**Candidates among crystals that contain tin for a chosen formation energy**

Among 10 crystals that contain tin, one with a formation energy of -1.535 eV/atom (tolerance 0.080 eV/atom) is sought. The formation energy is calculated candidate by candidate using PBEsol in Quantum ESPRESSO.

Each candidate's mean atomic mass is available beforehand and is given in the table.

```
candidate,structure,mean atomic mass (u)
Ge3Sn,P3m1,84.15
HfSiSn2O8,I-4,47.67
Cd5Sn,R32,113.46
Sn2Pb4P2O13,Imm2,63.63
Rb2SnBr2Cl4,I4/mmm,65.69
Y2InPdSn4,P4/mmm,109.24
ZrSnPb2O6,Pmm2,72.03
GeSn,NiAs type,95.67
ZrSnSe4,P-4m2,87.64
ScInSn,half-Heusler,92.83
```

Earlier results for crystals that contain tin show that those with a higher mean atomic mass mostly have a higher formation energy, which guides the choice of candidate.

The first candidate is GeSn, with a formation energy of 0.158 eV/atom.

Too high, so Sn2Pb4P2O13 is chosen next for its lower mean atomic mass of 63.63 u. Its result is -1.549 eV/atom.

The search is complete after two runs, as this is the crystal sought.